The task is to find a crystal with a minimum direct gap of 2.34 eV among 14 crystals that contain lead. A result within 0.10 eV counts. We run PW91 in FLEUR MaX-R8.1, one candidate at a time. The structures used here were not relaxed with the same method. They had been relaxed with PBEsol first.

Each candidate's mean atomic mass is known in advance. The table gives it:

| candidate | structure | mean atomic mass (u) |
|---|---|---|
| Zn3Pb3Se5S | P3m1 | 103.72 |
| MgZnPbS3 | P3m1 | 65.51 |
| LaTa3Pb3O12 | R3m | 78.70 |
| Cd2SnPb2S5 | R3m | 91.82 |
| HgPbS2 | P3m1 | 117.98 |
| PbCl2 | fluorite | 92.70 |
| CsPbBr3 | cubic perovskite | 115.96 |
| Pb2SeS | R-3m | 131.36 |
| SnPbTe2 | R-3m | 145.28 |
| Ge3PbTe2Se2 | C2/m | 104.78 |
| PbSb2O6 | P-31m | 60.75 |
| PbF2 | Pnma | 81.73 |
| PbTe | rock salt | 167.40 |
| SrPbO2 | Pma2 | 81.70 |

For crystals that contain lead, past results show a trend. When the mean atomic mass is higher, the minimum direct gap is mostly smaller. We let this guide the search. We begin with SnPbTe2. Its calculated minimum direct gap is 0.29 eV. Since the value is too low, a crystal with a lower mean atomic mass is chosen next. This is Zn3Pb3Se5S, with 103.72 u, and it gives 0.78 eV. To bring the value up, the next candidate has a lower mean atomic mass: MgZnPbS3 (65.51 u). The result is 1.66 eV. With the result below the target, the search moved to PbSb2O6, whose mean atomic mass is lower at 60.75 u, and obtained 2.41 eV. We have found the crystal we were looking for. The search is over.